### The minimum direct gap of AlGaIn2O6 (R3) as a function of the biaxial strain in the (0001) plane

The question here is which biaxial strain in the (0001) plane brings the minimum direct gap of AlGaIn2O6 (R3) to 2.035 eV within 0.020 eV, and we address it with LDA in CP2K 2026.2. All structures had previously been relaxed with PBE, a different method from the one used for the properties. Only the settings -1.2, 0, +1.2 and +2.4 % were available for the calculations, and any answer must be drawn from them.

The first run, at 0 %, gives 1.934 eV. This is too low, and a single run does not show which way to go, so a second run is made at +1.2 %. It gives 1.782 eV. From the last two runs, a linear estimate puts the target at roughly -0.8 %. At -1.2 %, the closest setting available, the result is 2.047 eV. That is close enough to the target of 2.035 eV, and the search is complete after three runs.